Screening crystals that contain nickel to match a target density

Which of 14 crystals that contain nickel had a density of 3.47 g/cm³, within 0.10 g/cm³? To find out, we calculated the density of one candidate at a time, using PBEsol in Quantum ESPRESSO 7.5.

We already had the mean atomic mass of all candidates, as shown in the table below.

```
candidate      structure  mean atomic mass (u)
TaMnAlNi           F-43m                 80.39
Mn3AlNi4           Im-3m                 53.32
Zr2FeNi3            R-3m                 69.06
Fe2CoNi4Pd          Pmmm                 63.98
BeAlNi2          Heusler                 38.35
Nb3Ni              Pm-3n                 84.35
CsLiNiF6           F-43m                 34.73
Al4NiPtRu2          R-3m                 70.48
Ti2Al2NiCu2Pt      P-4m2                 66.32
MnFeCoNi            P3m1                 57.10
NiIr4Si10           I4/m                 73.89
NiB            NiAs type                 34.75
YNi5              P6/mmm                 63.73
In2Ni             I4/mcm                 96.11
```

From earlier results we knew that, for crystals that contain nickel, the density mostly rose with the mean atomic mass. So when we needed a higher density, we looked at candidates with a higher mean atomic mass. We started with Mn3AlNi4. Its density was 7.52 g/cm³. Since the value was too high, the next candidate needed a lower mean atomic mass. We took CsLiNiF6 (34.73 u), which gave 3.52 g/cm³. This crystal met the target of 3.47 g/cm³ within the tolerance, so we stopped.